### Finding the pressure that gives K2TaNbO6 (Fm-3m) a set density

The task: find the pressure that gives K2TaNbO6 (Fm-3m) a density of 6.130 g/cm³, within 0.010 g/cm³. We calculate with LDA in VASP. The runs exist for 0, 2.5, 5 and 7.5 GPa, and for no other settings.

The first run, at 0 GPa, gives 5.993 g/cm³. Our current result is too low. Because pressure raises the density, we choose 2.5 GPa next. That run gives 6.062 g/cm³. The last two runs give a linear estimate of about 5.0 GPa. We choose 5 GPa, the closest setting, and find 6.129 g/cm³. The search ends here. 5 GPa gives 6.129 g/cm³, which meets the target of 6.130 g/cm³.